C (diamond): pressure required for a specified elastic constant C11

The task is to find the pressure at which the elastic constant C11 of C (diamond) reaches 1077.91 GPa, within 2.00 GPa. Each run is a PBEsol calculation in Quantum ESPRESSO. Only the settings 0, 2, 4, 6 and 8 GPa are supported for runs.

The search starts at 4 GPa, where the result is 1088.94 GPa. This is too high, and one run does not show which way to go. A second run at 6 GPa gives 1099.00 GPa. The last two runs define a straight line that meets the target at about 1.8 GPa. The nearest possible setting, 2 GPa, yields 1078.77 GPa. The target of 1077.91 GPa is met within the tolerance after three runs.